Which of 14 films that contain nitrogen has a minimum direct gap of 2.77 eV, within 0.10 eV? The minimum direct gap is calculated with HSE06 in the unnamed code, one candidate at a time.

The mean nearest-neighbour distance of every candidate is known from previous calculations. Here they are.

```
candidate       crystal structure    film  mean nearest-neighbour distance (Å)
Zn2GaNO2(100)              Cmc2_1  14.4 Å                                1.915
CdGeN2(010)                Pna2_1  13.7 Å                                1.925
Sr2NF(001)                  Fd-3m  10.6 Å                                2.545
MgZn2N2(10-11)              P-3m1  10.2 Å                                2.052
ZrZnN2(11-20)                P3m1   8.2 Å                                1.970
MgCN2(11-20)             P6_3/mmc   4.9 Å                                1.428
Ba3ZnN2O(110)              P4/mmm   8.6 Å                                2.263
CdCN2(11-20)                 R-3m  12.3 Å                                1.493
SrN6(010)                    Fddd  14.4 Å                                1.376
ZnAlNO(100)                Pca2_1   5.5 Å                                1.783
La2SeNF(010)                 C2/m   8.1 Å                                2.399
GeN2(001)                    Pa-3   4.7 Å                                1.605
Mg3N2(10-10)             P6_3/mmc   9.0 Å                                2.040
Hf2CN4(10-11)               P-3m1  14.2 Å                                1.709
```

Among films that contain nitrogen, a larger mean nearest-neighbour distance usually goes with a smaller minimum direct gap. The search uses this as a guide.

The search opens with CdGeN2(010). Its minimum direct gap is 2.24 eV. This is below the target. A candidate with a smaller mean nearest-neighbour distance should help, and ZnAlNO(100) has one, at 1.783 Å. Its result is 3.32 eV. A linear estimate from the last two results points to a mean nearest-neighbour distance near 1.855 Å. The closest remaining candidate is Zn2GaNO2(100), with 1.915 Å. Its result is 2.77 eV. The result falls within the tolerance. This is the crystal the search set out to find.